## Screening of crystals of four elements with respect to maximum zone-centre phonon frequency without LO shift

Which of 12 crystals of four elements has a maximum zone-centre phonon frequency without LO shift of 301.83 cm⁻¹, within 20.00 cm⁻¹, was determined by calculating the maximum zone-centre phonon frequency without LO shift of the candidates one by one with MACE-MPA-0 in MACE 0.3.16.

The table below summarizes the mean atomic mass of the candidates, which was known prior to the search.

| candidate | mean atomic mass (u) |
|---|---|
| Sr6GeSnO2 (Imm2) | 75 |
| YPbPS (P4/mmm) | 90 |
| Rb2Ca2SbAs (P4mm) | 75 |
| AlInBiAs (P3m1) | 106 |
| NbIr2RuO8 (Cmmm) | 59 |
| InFeNiO4 (R3m) | 42 |
| SrNb2SnO6 (P4/mmm) | 49 |
| Al2B4PN5 (P3m1) | 17 |
| Mg3Cd3SeS5 (P3m1) | 54 |
| YTlSn2O6 (I-42m) | 63 |
| V2Ga2CoRe3 (R3m) | 107 |
| TaNbAsP (P3m1) | 95 |

The choice of the next candidate was based on earlier results for crystals of four elements, according to which a higher mean atomic mass is mostly accompanied by a lower maximum zone-centre phonon frequency without LO shift.

For InFeNiO4, the first candidate, the maximum zone-centre phonon frequency without LO shift was calculated as 524.38 cm⁻¹.

The value being above the target, the next candidate was YTlSn2O6, which has a higher mean atomic mass (63 u). It gave 640.47 cm⁻¹.

The value for YTlSn2O6 runs against the assumed trend and lies further from the target, which shows that more than the mean atomic mass is involved. Further candidates were considered. A crystal with a higher mean atomic mass was required, since the result was too high. For TaNbAsP, with 95 u, the calculation yielded 263.43 cm⁻¹.

According to a linear estimate, the target corresponded to a mean atomic mass of about 92 u. The next candidate was YPbPS (90 u), which gave 204.69 cm⁻¹.

Contrary to expectation, the value obtained for YPbPS lies further from the target, showing that the mean atomic mass alone does not govern the outcome. The search was continued. As the value was too low, Sr6GeSnO2 was taken next because of its lower mean atomic mass of 75 u. A value of 294.59 cm⁻¹ was obtained.

Agreement within the tolerance was thereby obtained, and the search among the crystals was ended after five runs.